The question here is which of the 16 crystals of space group Cm comes to a shear modulus of 26.98 GPa, to within 1.00 GPa. Calculations are done one candidate at a time, with PET-MAD-S 1.6+D3(BJ) in UPET 0.3.1.

The candidates and their volumes per atom, as obtained in earlier calculations, are as follows:

| candidate | volume per atom (Å³) |
|---|---|
| BiSbSe3 | 27.904 |
| AlIn2As2P | 25.174 |
| AlGa2In3P6 | 22.647 |
| In6SbAsP4 | 27.117 |
| WMoTeS3 | 19.670 |
| Sb4Te2Se3S | 28.603 |
| In3TeSeS | 30.581 |
| TiSn3Se2S6 | 23.130 |
| Ge2Sn2Se7S | 24.108 |
| CaCu2SiSeS3 | 19.789 |
| Al2Ga2InP5 | 21.036 |
| Bi2Sb2Se3S3 | 26.358 |
| Al6SbAsP4 | 21.923 |
| InB7N8 | 11.589 |
| AlGa2In3Se3S3 | 25.232 |
| Bi4Sb2Te9 | 34.318 |

Earlier results for crystals of space group Cm show that those with a larger volume per atom mostly have a lower shear modulus, and this guided the choice of candidates.

Starting with InB7N8, the calculated shear modulus is 54.61 GPa. To bring the value down, a candidate with a larger volume per atom is needed. TiSn3Se2S6, whose volume per atom is 23.130 Å³, gives 27.90 GPa. This crystal meets the target within the tolerance, and the search finished after two runs.